### TiB (Pnma): setting the volume per atom by biaxial strain in the (100) plane

Using Quantum ESPRESSO with PBE, we look for the biaxial strain in the (100) plane at which the volume per atom of TiB (Pnma) comes to 10.813 Å³, to within 0.020 Å³. At settings other than 0, +1, +2 and +3 %, no runs can be done.

First run: 0 %, giving 10.652 Å³. Next is +1 %, chosen because stretching a crystal usually gives it more volume and the value so far is too low. It gives 10.816 Å³. The target of 10.813 Å³ is met within the tolerance, and the search is complete after two runs.